We ask at which pressure the mean nearest-neighbour distance of Nb2WMo (Pmm2) reaches 2.6975 Å within 0.0040 Å, and answer this with PET-MAD-S 1.6 calculations in UPET. We compute this quantity only at 0, 4, 8, 12 and 16 GPa.

A first calculation at 4 GPa gives 2.7478 Å. With the current value too high, we turn to 12 GPa, because pressure usually brings the atoms closer together. This run yields 2.7108 Å.

The straight line through the two most recent points crosses the target at roughly 14.9 GPa. Running at 16 GPa, as close as the settings allow, gives 2.6952 Å. This result lies within the tolerance, and the search ends.